The question is which of 9 crystals of space group R3m has a cohesive energy of 4.6 eV/atom to within 0.1 eV/atom. The cohesive energy is obtained candidate by candidate from r2SCAN calculations in VASP. Before these calculations, the structures were relaxed with HSE06+D3, which is not the method used for the values themselves. The table below gives the mean atomic mass of each candidate, which is already known.

| candidate | mean atomic mass (u) |
|---|---|
| TeCO | 51.87 |
| InBiS3 | 84.00 |
| InBiTe3 | 141.32 |
| InBiSe3 | 112.14 |
| AgCN | 44.63 |
| CuCN | 29.85 |
| CSO | 20.02 |
| AuCN | 74.33 |
| SeCO | 35.66 |

Among crystals of space group R3m, a higher mean atomic mass has mostly gone together with a lower cohesive energy in earlier results. This trend, which we apply only within crystals of space group R3m, guides our choice. For the first candidate, CSO, the calculation gives 5.0 eV/atom. The value is too high. A higher mean atomic mass should help, so we take CuCN, whose mean atomic mass is 29.85 u, and obtain 5.1 eV/atom. The result for CuCN does not follow the expected trend and lies further from the target. So the mean atomic mass is not all that counts, and the search goes on. Since the result is above the target, we turn to a crystal with a higher mean atomic mass, namely TeCO (51.87 u). It gives 4.4 eV/atom. A straight line through the last two results puts the target at a mean atomic mass of about 45.58 u. Of the candidates left, AgCN comes nearest with 44.63 u, and it gives 4.6 eV/atom. This crystal satisfies the target of 4.6 eV/atom, which ends the search.